**Pressure needed for a given mean nearest-neighbour distance in AlBN2 (P3m1)**

The aim is to find the pressure at which AlBN2 (P3m1) has a mean nearest-neighbour distance of 1.6140 Å, within 0.0010 Å. Method: PET-OMat-S+D3(BJ) in UPET. The available settings are 0, 4, 8 and 16 GPa, and no others can be run.

The first run, at 0 GPa, gives 1.6405 Å. 4 GPa comes next, because pressure usually brings the atoms closer together and the value so far is too high. It gives 1.6332 Å.

A straight line through the two latest runs points to about 14.5 GPa. The run at 16 GPa, closest to it, gives 1.6138 Å. The result lies within the tolerance, so no further run is needed.